What biaxial strain in the (001) plane brings the mean nearest-neighbour distance of Ge3N4 (Fd-3m) to 1.928 Å, within 0.001 Å? This was settled by calculations with PBEsol, using the unnamed code. No runs can be made at settings other than -1.5, -0.75, 0, +0.75 and +1.5 %.

A first run was made at 0 % and gave 1.925 Å.

So far the value is too low. The next setting, +0.75 %, was picked on the side indicated by the fact that stretching a crystal usually moves its atoms apart, and it gave 1.928 Å. With this result the target of 1.928 Å is reached within the tolerance, and the search was ended after two runs.